Among 11 films that contain tin, one with a band gap of 1.38 eV, within 0.05 eV, is sought. Calculations use PBE in SIESTA, for one candidate at a time.

Earlier calculations provide the mean nearest-neighbour distance for each candidate, as listed in the table.

| candidate | crystal structure | film | mean nearest-neighbour distance (Å) |
|---|---|---|---|
| Ti2ZnSn(110) | Pmmm | 7.1 Å | 2.7828 |
| Al4Ni3Sn2(001) | – | 12 Å, Sn at the surface | 2.6112 |
| SnO2(010) | – | 12 Å, O at the surface | 2.0550 |
| Na2MgSn(10-10) | P6_3/mmc | 4.3 Å | 2.9215 |
| MgSnTeC(11-20) | – | 8 Å, Te at the surface | 2.3193 |
| AuPdSn2(11-20) | – | 8 Å, Sn at the surface | 2.7677 |
| SnSiO4(100) | P-42_1m | 8.9 Å | 1.8216 |
| TiSnS4(110) | Imma | 7.6 Å | 2.4207 |
| Si2GeSnC2(010) | Cm | 3.4 Å | 1.9554 |
| AuSn(10-10) | NiAs type | 7.6 Å | 2.8403 |
| PbSnS2(10-10) | R-3m | 6.0 Å | 2.6885 |

For films that contain tin, a larger mean nearest-neighbour distance mostly goes with a smaller band gap. The search uses this trend to pick candidates.

Na2MgSn(10-10) is calculated first. It gives 0.27 eV.

Since the result is too low, SnO2(010) comes next. Its mean nearest-neighbour distance of 2.0550 Å is smaller. The calculation gives 0.78 eV.

The result is too low. We turn to a smaller mean nearest-neighbour distance and choose SnSiO4(100) (1.8216 Å). It yields 1.37 eV.

The crystal matches the target within the tolerance. The search ends.